The problem is to find which of 13 crystals of space group Cm that contain phosphorus has a longitudinal speed of sound of 4.375 km/s, within 0.100 km/s. The longitudinal speed of sound is calculated with PET-OMAD-S in UPET 0.3.1, for one candidate at a time. Earlier work has established the volume per atom of all candidates. The values are as follows.

| candidate | volume per atom (Å³) |
|---|---|
| Al5GaInAs6P | 23.15 |
| Al6AsP5 | 20.84 |
| Mg2Be4PN3 | 9.51 |
| In5AsP4 | 25.94 |
| AlInSbP | 26.81 |
| Al6As5P | 22.45 |
| AlGaIn4Sb2P4 | 26.24 |
| Ga3InBiSb2P | 28.30 |
| Al4GaIn3As2P6 | 22.77 |
| AlGaIn2P4 | 22.69 |
| Al2B4Sb2As3P | 17.69 |
| GaIn4Sb3P2 | 29.33 |
| In4Sb3P | 32.08 |

Since earlier results for crystals of space group Cm that contain phosphorus show that a larger volume per atom mostly accompanies a lower longitudinal speed of sound, we let the volume per atom guide the choice.

The search starts at Al2B4Sb2As3P, whose calculated longitudinal speed of sound is 6.022 km/s. This is too high, so a crystal with a larger volume per atom is taken next: Al5GaInAs6P, with a volume per atom of 23.15 Å³. It gives 5.253 km/s. Joining the last two results by a straight line, we expect the target at a volume per atom of roughly 29.38 Å³. Among the candidates left, GaIn4Sb3P2 (29.33 Å³) is nearest, and its result is 3.854 km/s. A linear estimate from the last two results places the target near a volume per atom of 27.03 Å³. The closest remaining candidate is AlInSbP, with 26.81 Å³. It yields 4.431 km/s. This meets the requirement, and the search is complete after four runs.